Which biaxial strain in the (001) plane gives ZrPtSi2 (Pmn2_1) a volume per atom of 16.0 Å³, allowing 0.1 Å³? The answer comes from calculations with PBEsol, run in VASP 6.6.1. Runs can only be done at -3, -1.5, 0, +1.5 and +3 %. Nothing in between is available.

The first run, at 0 %, gives 15.5 Å³. We know that stretching a crystal usually gives it more volume. With the value so far too low, the next setting to try is +1.5 %. It gives 15.7 Å³. Joining the last two results by a straight line gives about +3.8 % for the target. At +3 %, the nearest setting, the result is 16.0 Å³. This meets the tolerance, which ends the search after three runs.

Below, the runs discussed above are listed in the sequence in which they were performed.

```
strain (%),volume per atom (Å³)
0,15.5
1.5,15.7
3,16.0
```